One at a time, 10 crystals that contain selenium are calculated with TM in VASP until one reaches a minimum direct gap of 1.6 eV, within 0.1 eV. The geometries used here were relaxed with HSE06+D3 in an earlier step.

Each candidate's mean atomic mass is known in advance and listed below.

```
candidate    structure  mean atomic mass (u)
Bi3SbTe4Se2         Pm                141.70
Zn2Al2Se5        P-3m1                 64.40
Bi6Te3Se4S2         Cm                134.45
Bi2Te2Se          R-3m                150.43
Ca2Al2Se5        P-3m1                 58.78
Al2Cd2Se5        P-3m1                 74.85
Bi6Te3Se4S2        P-1                134.45
AlIn2Se3            P1                 82.26
Mg2Al2Se5        P-3m1                 55.27
InSe          P6_3/mmc                 96.90
```

In earlier results for crystals that contain selenium, those with a higher mean atomic mass mostly have a smaller minimum direct gap. The choice of candidate follows this trend.

The first run, on Bi3SbTe4Se2, yields 0.3 eV.

Too low, so the search moves to a lower mean atomic mass and takes Mg2Al2Se5 (55.27 u), which yields 1.6 eV.

That matches the target of 1.6 eV, so this is the crystal sought. The search ends after two runs.